Band gap across crystals that contain indium: locating a target value

The candidates are 15 crystals that contain indium, and the target is a band gap of 1.72 eV, within 0.07 eV. Calculations with revPBE+D3(BJ) in VASP 6.6.1 treat them one at a time. The crystal structures had been relaxed beforehand with PBEsol.

For all candidates, the mean atomic mass is available beforehand:

| candidate | structure | mean atomic mass (u) |
|---|---|---|
| In3Sb2P | Imm2 | 103.2 |
| InAu | P4/mmm | 155.9 |
| AlIn3P4 | I-42m | 61.9 |
| GaInP2 | P3m1 | 61.6 |
| AlGa2InP4 | C2 | 50.6 |
| LiLaIn6 | P4/mmm | 104.3 |
| InCuO2 | P3m1 | 52.6 |
| AlGa2InSe6 | R3 | 75.5 |
| GaInO3 | C2/m | 46.5 |
| AlGa2InS6 | R3 | 47.4 |
| InBi | Immm | 161.9 |
| In2O3 | R-3c | 55.5 |
| Al3Ga2InAs6 | Cm | 65.4 |
| LiLaGa3In3 | P-4m2 | 87.4 |
| GaInN2 | P3m1 | 53.1 |

The choice is guided by earlier results for crystals that contain indium: in these, a higher mean atomic mass mostly comes with a smaller band gap. The search opens with InCuO2, at 0.00 eV. This is too low, so a crystal with a lower mean atomic mass is next: GaInO3, with 46.5 u. It gives 1.80 eV. With the result above the target, the search moves to a higher mean atomic mass and takes AlGa2InP4 (50.6 u), which gives 1.72 eV. With this result the crystal sought is found, and no further candidates are examined.